Which strain along [1-100] under uniaxial stress gives MnCo2 (CdI2 type) a density of 9.37 g/cm³? A deviation of up to 0.01 g/cm³ is accepted. The density is calculated with PET-OMat-S in UPET 0.3.1. The available settings are -1, 0, +1 and +2 %. No others can be computed.

Start at +1 %. This gives 9.30 g/cm³. The result is too low, and stretching a crystal usually lowers its density. So 0 % is the next setting. It yields 9.35 g/cm³. The direction was right, the step too small. Next is −1 %, which gives 9.40 g/cm³. No setting meets the target of 9.37 g/cm³. The neighbouring settings −1 % and 0 % bracket it, but neither result is within the tolerance. The closer one is 0 %, with 9.35 g/cm³. A straight line between the two results reaches 9.37 g/cm³ at about −0.4 %.